The question addressed here is which biaxial strain in the (100) plane brings the band gap of GaIn3S4 (Cm) to 1.57 eV, to within 0.04 eV, and it is answered by a series of HSE06+D3(BJ) calculations with VASP. All calculations start from crystal structures that had been relaxed beforehand with r2SCAN+D3(BJ). Only the settings -2, -1, 0, +1 and +2 % are admissible in the runs, which means that the search proceeds over these values alone.

Starting at 0 %, we obtain 1.75 eV. Because the value is too high and the direction of the change is not yet known, a second calculation is carried out at −1 %, giving 1.96 eV. Fitting a straight line to the last two results suggests a setting of about +0.9 %. The run at +1 %, which is closest to this estimate, gives 1.54 eV. This lies within the tolerance around the target of 1.57 eV, so the search ends here after three runs.